## A crystal with a chosen minimum direct gap among crystals that contain aluminium

This search covers 9 crystals that contain aluminium. The target minimum direct gap is 1.972 eV, within 0.100 eV. Candidates are calculated one after the other with MS2 in GPAW 26.7.0. These calculations start from structures relaxed with another method, PBEsol. Each candidate's mean atomic mass is already available:

```
candidate	mean atomic mass (u)
Al3Sb2As (I-4m2)	66.56
Al3GaO6 (R3)	24.67
AlGa2P3 (Cc)	43.23
AlGaIn2O6 (P-6m2)	42.23
Al2CO (P-6m2)	20.49
Ba2AlSbO6 (Fm-3m)	51.94
GaAlN2 (P-4m2)	31.18
Sc2AlGaO6 (R3)	28.26
AlGaSbAs (P3m1)	73.35
```

Earlier results for crystals that contain aluminium show a trend. Those with a higher mean atomic mass mostly have a smaller minimum direct gap. This guides the choice of candidates.

Run 1 is for Sc2AlGaO6. It gives 5.063 eV.

The last result is too high, so the search moves to a higher mean atomic mass. Al3Sb2As (66.56 u) gives 1.373 eV.

The last result is too low, so the search moves to a lower mean atomic mass. Ba2AlSbO6 (51.94 u) gives 1.991 eV.

This crystal is the one sought. The search ends.